This entry determines, by calculations with PBEsol in GPAW, the biaxial strain in the (001) plane that brings the net spin moment per atom of Fe7Co (Im-3m) to 2.173 μB within 0.004 μB. Calculations are available at the following settings only: -2.4, -1.2, 0, +1.2 and +2.4 %.

Starting at 0 %, one obtains 2.209 μB. This is too high, and a single run cannot show which way to move, so a second run is made at -1.2 %. It gives 2.185 μB. Since the last step helped but fell short, the setting is taken further, to -2.4 %, where the result is 2.163 μB. The search ends without a setting within the tolerance. Neighbouring settings -2.4 % and -1.2 % give results on either side of 2.173 μB. Of these, -2.4 % is closer, with 2.163 μB. Interpolating linearly places the target at about -1.9 %.